The task: find the share of Mg replaced by Ca that gives MgCl2 (CdI2 type) a Poisson's ratio of 0.2628, within 0.0008. We use PET-MAD-S 1.6+D3(BJ) in UPET. The available runs use 0, 25, 50, 75 and 100 %, and nothing lies in between.

The search begins at 0 %, which gives 0.2471.

The search starts at the end of the available range, but the value there is too low. As a result, every remaining candidate lies on one side, and 50 % comes next. It yields 0.2557.

From a straight line through the last two points, the target lies at about 91 %. The nearest setting, 100 %, gives 0.2630.

With this value inside the tolerance, no further run is needed.

The next table sums up the runs in the order in which the text describes them.

| share replaced (%) | Poisson's ratio |
|---|---|
| 0 | 0.2471 |
| 50 | 0.2557 |
| 100 | 0.2630 |